# Search over strain along [111] under uniaxial stress for a target transverse strain of RuSi (P2_13)

I wanted to find the strain along [111] under uniaxial stress at which RuSi (P2_13) had a transverse strain of -0.371 %, to within 0.070 %, and ran PBEsol calculations in GPAW 26.7.0 to find it. Only the settings -3, -1.5, +1.5 and +3 % were available for runs, so I could not check anything in between.

I started at -1.5 %, which gave 0.371 %. With the result too high, I used the fact that a crystal that is stretched in one direction usually shrinks across it to pick the side of the next step. +3 % gave -0.709 %. The last two runs, joined by a straight line, pointed to about +1.6 %. The closest setting I could use was +1.5 %, and it gave -0.362 %. With that run inside the tolerance, the search was complete after three runs.